### Finding the share of Nb replaced by Sc that gives Nb2WMo (P2/m) a chosen density of states near the Fermi level

We seek the share of Nb replaced by Sc at which Nb2WMo (P2/m) has a density of states near the Fermi level of 0.685 states/eV per atom, to within 0.010 states/eV per atom, and determine it with PBE calculations in CP2K. Only a discrete set of settings can be examined here, namely 0, 6.25, 12.5 and 25 %.

Starting at 12.5 %, we find 0.832 states/eV per atom. Too high, then. To learn which way the value moves, a second run is made at 6.25 %, yielding 0.758 states/eV per atom. The last two runs, joined by a straight line, point to roughly 0.1 %. At 0 %, the nearest available setting, the result is 0.686 states/eV per atom. The result meets the target of 0.685 states/eV per atom within the tolerance, which ends the search after three runs.

The following table summarizes the runs just described, listed in the order in which they were made.

\begin{tabular}{lr}
\hline
share replaced (\%) & DOS within 0.4 eV of the Fermi level (states/eV per atom) \\
\hline
12.5 & 0.832 \\
6.25 & 0.758 \\
0 & 0.686 \\
\hline
\end{tabular}